For HfRhGe (P-62m), the pressure is varied until the change in volume per atom equals -1.928 % within 0.100 %. All runs use r2SCAN in VASP. Only the settings 2, 4, 6 and 8 GPa can be used for runs.

At 2 GPa, the first result is -1.003 %. An extreme setting was used first and produced a result above the target. Only one side of the range is left to search. 6 GPa gave -2.855 %.

A straight line through the two latest results meets the target at about 4.0 GPa. The setting 4 GPa is taken as nearest and gives -1.953 %. This is close enough to the target. The search was completed in three runs.

All runs described above are listed below in the order in which they were made.

```
pressure (GPa),change in volume (%)
2,-1.003
6,-2.855
4,-1.953
```